# Dependence of the volume per atom of K2AgSbCl6 (Fm-3m) on pressure

A series of PBEsol calculations with VASP 6.6.1 was used to identify the pressure at which the volume per atom of K2AgSbCl6 (Fm-3m) comes to 28.38 Å³, within 0.20 Å³. Calculations are available only at the following settings: 0, 1, 2 and 4 GPa.

The first run, at 0 GPa, gives 28.71 Å³. It is known that pressure lowers the volume per atom. As the value so far was too high, the search moved to 2 GPa, where the result was 27.17 Å³. The results at 0 GPa and 2 GPa bracket the target. A run at the intermediate setting 1 GPa gives 27.87 Å³. Although the target of 28.38 Å³ is bracketed by the results at the adjacent settings 0 GPa and 1 GPa, neither result lies within the tolerance. Of the two, 0 GPa comes closest, giving 28.71 Å³. Interpolating linearly between them places the target near 0.4 GPa.